We want to find, among 12 films that contain oxygen, one whose electron affinity is 2.06 eV to within 0.10 eV. Each candidate is calculated in turn with PBE in VASP. Structure relaxation was done separately with PBEsol before the calculations shown here. We start from the band gap of each candidate, which earlier calculations provide, as shown in the following table.

\begin{tabular}{lrrr}
\hline
candidate & crystal structure & film & band gap (eV) \\
\hline
ZrO2(100) & P2\_1/c & 15.2 Å & 3.478 \\
MgZnO2(11-20) & R-3m & 9.0 Å & 1.143 \\
CdSO4(100) & Pmn2\_1 & 16.3 Å & 3.039 \\
HfSiO4(110) & F-43m & 11.6 Å & 0.835 \\
MgGeO3(001) & C2/c & 10.2 Å & 2.460 \\
BaSrHf2O6(100) & I-42m & 11.6 Å & 3.698 \\
Li2NbBiO6(11-20) & R-3 & 7.8 Å & 1.081 \\
Cu4SeO(110) & P-43m & 6.6 Å & 0.613 \\
NbGaO4(010) & Cmmm & 13.4 Å & 1.924 \\
AlInO3(010) & Cc & 12.1 Å & 2.157 \\
LaOF(11-20) & R-3m & 4.0 Å & 3.665 \\
Sr2ZrTiO6(100) & I4/m & 11.2 Å & 2.992 \\
\hline
\end{tabular}

Among films that contain oxygen, a larger band gap has mostly gone together with a smaller electron affinity in earlier results. We use this to choose the next candidate. For AlInO3(010), the first candidate, the calculation yields 4.39 eV. That is too high, so a crystal with a larger band gap is next: BaSrHf2O6(100), whose band gap is 3.698 eV. It gives 2.09 eV. Since the result agrees with the target value, 2.06 eV, within the tolerance, this is the crystal we wanted.